Which of 9 crystals of space group P6/mmm has a density of states near the Fermi level of 0.70 states/eV per atom, within 0.02 states/eV per atom? The density of states near the Fermi level is calculated with r2SCAN in GPAW for one candidate at a time. All structures used here had first been relaxed with PBE. The candidates and their known mean atomic masses are as follows.

| candidate | mean atomic mass (u) |
|---|---|
| ScH2Cl | 20.61 |
| ZrBe5 | 22.71 |
| PtGe2 | 113.45 |
| CoSi2 | 38.37 |
| NaIn2 | 84.21 |
| ScNi5 | 56.40 |
| HfBe5 | 37.26 |
| ScBe5 | 15.00 |
| YGa2 | 76.12 |

Among crystals of space group P6/mmm, a higher mean atomic mass has mostly gone together with a higher density of states near the Fermi level in earlier results, and the choice of candidates follows this trend.

First, ScBe5 is calculated. Its density of states near the Fermi level comes out as 0.23 states/eV per atom.

Since the value is too low, YGa2 is chosen next for its higher mean atomic mass of 76.12 u. It yields 0.37 states/eV per atom.

To raise the value, a crystal with a higher mean atomic mass is needed. PtGe2, with 113.45 u, gives 0.70 states/eV per atom.

It is thus the crystal that was looked for.